## Searching crystals that contain bismuth for a crystal with the wanted formation energy

You want to know which of 9 crystals that contain bismuth comes to a formation energy of -1.52 eV/atom, give or take 0.06 eV/atom. I work through them one at a time with MACE-MPA-0 in MACE.

Earlier calculations give the mean nearest-neighbour distance for each candidate, listed below.

```json
[
  {"candidate": "NiBi", "structure": "NiAs type", "mean nearest-neighbour distance (Å)": 2.70},
  {"candidate": "KNb2BiO6", "structure": "Pmm2", "mean nearest-neighbour distance (Å)": 2.15},
  {"candidate": "Na2BiSbO6", "structure": "R3", "mean nearest-neighbour distance (Å)": 2.10},
  {"candidate": "Tl2SnBiAsS6", "structure": "P3", "mean nearest-neighbour distance (Å)": 2.58},
  {"candidate": "SrBiNO2", "structure": "I4/mcm", "mean nearest-neighbour distance (Å)": 2.27},
  {"candidate": "In3BiAsP", "structure": "Imm2", "mean nearest-neighbour distance (Å)": 2.70},
  {"candidate": "Sr4BiSb", "structure": "Cmmm", "mean nearest-neighbour distance (Å)": 3.44},
  {"candidate": "SrMnPbBi", "structure": "I4/mmm", "mean nearest-neighbour distance (Å)": 3.09},
  {"candidate": "Ba2Au3Bi3O8", "structure": "R32", "mean nearest-neighbour distance (Å)": 2.37}
]
```

For crystals that contain bismuth, earlier results show the mean nearest-neighbour distance and the formation energy mostly rising together. I use this to pick the next candidate.

My first calculation is for NiBi and gives -0.04 eV/atom. The value is too high. Next is Na2BiSbO6, with a smaller mean nearest-neighbour distance of 2.10 Å, and it gives -1.56 eV/atom. It falls within the tolerance, so this crystal is the one, found after two runs.